The task: find the biaxial strain in the (001) plane at which CuAgGeS3 (Cm) has a mean nearest-neighbour distance of 2.261 Å, within 0.001 Å. We use PBEsol in VASP for each run. The calculations can be done at -2.25, -1.5, -0.75 and 0 %. No other settings are available.

The first run, at 0 %, gives 2.270 Å.
The last value was too high. Since stretching a crystal usually moves its atoms apart, the right move is toward -0.75 %. The result there is 2.265 Å.
A straight line through the last two points meets the target at roughly -1.35 %. So we try -1.5 % next. The result is 2.261 Å.
Good, that is within the tolerance. No more runs are needed.